# A screen of crystals that contain gallium by band gap

Which of 13 crystals that contain gallium has a band gap of 1.318 eV, within 0.100 eV? The band gap was calculated for one candidate at a time with HSE06@PBE in GPAW 26.7.0. All calculations start from structures relaxed with r2SCAN. The following table gives the previously known mean atomic mass for every candidate.

| candidate | structure | mean atomic mass (u) |
|---|---|---|
| ZnGa2S4 | I-4 | 47.58 |
| Al4GaB3P8 | Cm | 28.62 |
| Al3Ga3SbAs3P2 | Cm | 58.22 |
| AlGaCdSe4 | I-4 | 75.00 |
| Al2Ga2SnO8 | C2/m | 33.85 |
| Mg2GaAgSe4 | Pmn2_1 | 67.76 |
| Ga2HgS4 | I-42m | 66.90 |
| AlGaBN3 | P3m1 | 24.92 |
| Ga3Sb2P | Imm2 | 80.61 |
| Ga2HgS4 | Ama2 | 66.90 |
| GaBSbAs | R3m | 69.30 |
| Al3GaIn2SbAs5 | Cm | 73.06 |
| GaAgO2 | R-3m | 52.40 |

Earlier results for crystals that contain gallium show that those with a higher mean atomic mass mostly have a smaller band gap. This tendency guides the choice of the next candidate.

The value obtained for Ga2HgS4 (Ama2), the starting candidate, is 1.615 eV.

To lower the result, a candidate with a higher mean atomic mass is needed. GaBSbAs, at 69.30 u, gives 1.233 eV.

This crystal meets the target within the tolerance and is the one sought.